Which strain along [001] under uniaxial stress gives ZrMoTe2Se2 (Cm) a density of 7.00 g/cm³? We accept results within 0.01 g/cm³. The calculations use GPAW 26.7.0 with PBE+D3(BJ). The available settings are -1, 0, +1 and +2 %. Runs at any other setting are not possible.

Our first calculation is at 0 %. It yields 6.96 g/cm³. With the value too low, and knowing that stretching a crystal usually lowers its density, we choose −1 %. This run gives 7.00 g/cm³. That is within the tolerance, so the search stops here.